The in-plane stress of SiGe7 (Pmm2) is to be brought to 1.75 GPa, with a tolerance of 0.40 GPa, by varying the biaxial strain in the (100) plane. All values are obtained from PET-MAD-S 1.6 calculations in UPET 0.3.1. Calculations can be carried out at the following settings only: -3, -1.5, +1.5 and +3 %.

The first run, at +3 %, gives 3.81 GPa. The next setting is fixed by the observation that more stretching needs more tensile stress. As the present value is too high, the run is made at −1.5 %. It gives −2.13 GPa. A straight line through the last two runs reaches the target at about +1.4 %. The nearest available setting is +1.5 %, which gives 1.96 GPa. This is within the tolerance, and the search is ended.